# A computational search of crystals of three elements for a specified transverse speed of sound

This search targets a transverse speed of sound of 5.39 km/s, within 0.20 km/s, among 10 crystals of three elements. Each candidate is calculated separately with GFN1-xTB in tblite.

Earlier calculations give the volume per atom of each candidate:

| candidate | volume per atom (Å³) |
|---|---|
| B2PN (I-42d) | 8.678 |
| B3AsP2 (Cmc2_1) | 12.339 |
| B6AsN5 (Cm) | 7.152 |
| IrRu3O8 (Cmmm) | 10.787 |
| AlB3P4 (P-4m2) | 14.135 |
| Si2Ge3Sn3 (Fmm2) | 26.592 |
| Ga3AlAs4 (P3m1) | 23.414 |
| GaAl3As4 (P3m1) | 22.229 |
| Si2GeC (P-4m2) | 16.307 |
| ScGa5N6 (R3) | 12.273 |

Guided by earlier results for crystals of three elements, in which the transverse speed of sound is mostly lower where the volume per atom is larger, the search proceeds accordingly.

The first candidate is B3AsP2, with a transverse speed of sound of 5.96 km/s. The value is too high. Next comes AlB3P4, with a larger volume per atom of 14.135 Å³, giving 5.52 km/s. After two runs, AlB3P4 satisfies the target with a value of 5.52 km/s.